Finding the biaxial strain in the (001) plane that gives Ba2HfTiO6 (Pmm2) its desired band gap

Calculations with PBEsol, performed in Quantum ESPRESSO, are used to locate the biaxial strain in the (001) plane at which Ba2HfTiO6 (Pmm2) has a band gap of 2.402 eV, within 0.010 eV. Calculations are available only at the following settings: -2, -1, 0, +1 and +2 %.

Starting at +2 % gives a value of 2.301 eV. With the extreme setting of the first run giving too low a result, every remaining candidate lay on a single side of it. Of these, +1 % was tried next, and the calculation returned 2.349 eV. On a linear estimate from the last two runs, the target lies near -0.1 %. The nearest setting on offer is 0 %, with a result of 2.403 eV. The result falls within the tolerance, which concludes the search.